At which biaxial strain in the (0001) plane does the maximum zone-centre phonon frequency without LO shift of ZrHfN2 (P-6m2) reach 659.64 cm⁻¹, within 1.00 cm⁻¹? We answer this with PET-MAD-S 1.6 calculations in UPET. Calculations exist for -3.6, -2.4, -1.2 and 0 % and for no other settings.

At 0 %, the first run gives 645.79 cm⁻¹. The first run used an end setting and gave a value that was too low. Only settings on one side remain. The next is -2.4 %, which gives 669.59 cm⁻¹. A straight line through the last two points gives about -1.4 %. The nearest available setting is -1.2 %. It yields 659.01 cm⁻¹. The value is close enough. The search ends after three runs.